Calculations at the GFN1-xTB level in tblite 0.8.0 are used here to find at which biaxial strain in its plane the band gap of WSeS (single layer) equals 1.8 eV, within 0.1 eV. We can run the calculations at -1.5, 0, +1.5 and +3 %, and at no other settings.

The search begins at 0 %, which gives 2.1 eV.

Since the value is too high and a single run gives no direction, +3 % is tried next, with a result of 1.5 eV.

Following a linear estimate from the last two results, the target lies near +1.5 %, so the next run is at +1.5 %. It gives 1.8 eV.

This lies within the tolerance, so the search ends here.